revPBE calculations in SIESTA are used to find the biaxial strain in the (10-10) plane at which TaNbCN (P3m1) has a mean nearest-neighbour distance of 2.040 Å, to within 0.001 Å. The available settings are -3.6, -2.4, -1.2 and 0 %, and no runs can be made at other values.

The first run, at -1.2 %, gives 2.047 Å.

The value so far is too high. Since stretching a crystal usually moves its atoms apart, the next setting is -2.4 %, which gives 2.040 Å.

That lies close enough to the target of 2.040 Å, and the search stops here after two runs.